Target: a volume per atom of 13.08 Å³ for MgPb2TeO6 (Fm-3m), tolerance 0.01 Å³. Variable: biaxial strain in the (001) plane. Calculations: PBE in VASP 6.6.1. Calculations can be carried out for -0.5, 0, +0.5 and +1 % only, and at no other setting.

Starting at 0 %, the calculation gives 13.15 Å³. Status: too high. Because stretching a crystal usually gives it more volume, the search moves to -0.5 %, which yields 13.08 Å³. The result meets the target of 13.08 Å³ within tolerance. The search ends after two runs.